At what biaxial strain in the (10-10) plane does the volume per atom of Sc2GaInO6 (R3) come to 11.516 Å³? A result within 0.010 Å³ is accepted, and each run is made with MACE-MPA-0 in MACE 0.3.16. Calculations can be carried out at the following settings only: -2.25, -1.5, -0.75 and 0 %.

First, the calculation is carried out at 0 %. The result is 11.811 Å³.

It is known that stretching a crystal usually gives it more volume. With the current value too high, the setting is therefore moved to -0.75 %, and 11.712 Å³ is obtained.

Drawing a straight line through the two most recent results places the target at about -2.23 %. The calculation is carried out at -2.25 %, the setting closest to this, giving 11.520 Å³.

Since this lies within the tolerance, no further run is needed.